Goal: a density of 8.20 g/cm³ for WMoSe4 (P-6m2), within 0.02 g/cm³, by adjusting the biaxial strain in the (0001) plane. Calculations: PET-OMat-S+D3(BJ), UPET 0.3.1. Runs are possible at -1.6, -0.8, 0, +0.8 and +1.6 % and at no other settings.

First run: -1.6 %, result 8.48 g/cm³. The result so far is too high. Since stretching a crystal usually lowers its density, I moved to -0.8 %, which gives 8.39 g/cm³. A straight line through the last two runs reaches the target at about +0.89 %. The nearest setting available is +0.8 %, which gives 8.19 g/cm³. The target of 8.20 g/cm³ is met within the tolerance, and the search stops.